At which pressure does ZnTe (zinc blende) reach a density of 5.35 g/cm³, within 0.05 g/cm³? This is answered with r2SCAN calculations in the unnamed code. Only the settings -2, -1, 0, 3, 7, 15, 30, 50, 75 and 100 GPa are available for calculation.

Run 1 is at 0 GPa and gives 5.61 g/cm³.

The search has so far given a value that is too high. We used the fact that pressure raises the density to choose the next setting. That setting is −2 GPa. The result is 5.37 g/cm³. The target is met within the tolerance. The search ends with this run.